Which of the crystals that contain nickel reaches a chosen maximum zone-centre phonon frequency without LO shift

Which of 14 crystals that contain nickel has a maximum zone-centre phonon frequency without LO shift of 253 cm⁻¹, within 10 cm⁻¹? We calculate the maximum zone-centre phonon frequency without LO shift with MACE-MPA-0 in MACE 0.3.16, one candidate at a time. Previous calculations provide the volume per atom of all candidates, and the following table summarizes them.

| candidate | structure | volume per atom (Å³) |
|---|---|---|
| Cr2NiTe4 | C2/m | 22.99 |
| MnFeNi3Pt3 | P4mm | 13.41 |
| Fe3Ni5Pt4 | Pmmm | 12.98 |
| AlNiCuRu | F-43m | 12.54 |
| Co2NiRu | P3m1 | 11.80 |
| Ni8CN | P4/mmm | 10.11 |
| Ni3PdSi8 | P4/mmm | 14.20 |
| TiAl2CoNi2 | Amm2 | 12.43 |
| ZrNiGe | half-Heusler | 17.08 |
| HfTaNi6 | P-6m2 | 12.62 |
| CoNiPdSi6 | Imm2 | 14.14 |
| Ni3Ag3Sn2 | P4mm | 16.15 |
| Fe3NiB2 | Fmm2 | 8.97 |
| Fe3CoNiPt | P4mm | 12.52 |

The choice of the next candidate follows a trend seen in earlier results for crystals that contain nickel: a larger volume per atom mostly comes with a lower maximum zone-centre phonon frequency without LO shift.

1. A first calculation, for AlNiCuRu, returns 279 cm⁻¹.
2. Since the result exceeds the target, the next candidate has a larger volume per atom. We take MnFeNi3Pt3 (13.41 Å³) and find 243 cm⁻¹.

This is the crystal the search looks for, and the search ends after two runs.